At which biaxial strain in the (0001) plane does the volume per atom of WSeS (P-6m2) come to 17.998 Å³, within 0.040 Å³? We settle this by calculations with SevenNet-0+D3(BJ) in SevenNet. Calculations are available only at the following settings: -3, -2, -1 and 0 %.

The search opens with a run at 0 %, which gives 18.776 Å³. The value so far is too high. Since stretching a crystal usually gives it more volume, the next setting to try is −2 %, which gives 18.271 Å³.

A straight line through the last two runs reaches the target at about −3.1 %. The nearest available setting is −3 %, which gives 18.010 Å³. That is close enough to the target of 17.998 Å³, and the search stops.